Value of strain along [010] under uniaxial stress giving a required uniaxial stress for AlGaO3 (C2/m)

Runs with MACE-MPA-0+D3(BJ) in MACE determine at which strain along [010] under uniaxial stress the uniaxial stress of AlGaO3 (C2/m) comes to 4.22 GPa, within 0.80 GPa. No settings other than -3, -1.5, +1.5 and +3 % are available for runs.

Starting at -3 % gives -9.21 GPa. The current value is too low. It is known that more stretching needs more tensile stress. The next setting is therefore +1.5 %, giving 4.04 GPa. This meets the target within the tolerance. The search ends after two runs.